The biaxial strain in the (0001) plane that gives Ge (P6_3/mmc) a chosen density

At which biaxial strain in the (0001) plane does the density of Ge (P6_3/mmc) come to 4.660 g/cm³, within 0.020 g/cm³? Calculations with LAK in VASP answer this. Runs are possible at 0, +1.2, +2.4 and +3.6 % only.

Starting at 0 %, the calculation gives 4.969 g/cm³.
So far the result is too high, and stretching a crystal usually lowers its density. The next run therefore uses +2.4 % and yields 4.757 g/cm³.
By a linear estimate from the last two runs, the target lies at about +3.5 %. At the nearest setting, +3.6 %, the result is 4.658 g/cm³.
This meets the target of 4.660 g/cm³ within the tolerance, so no further run follows.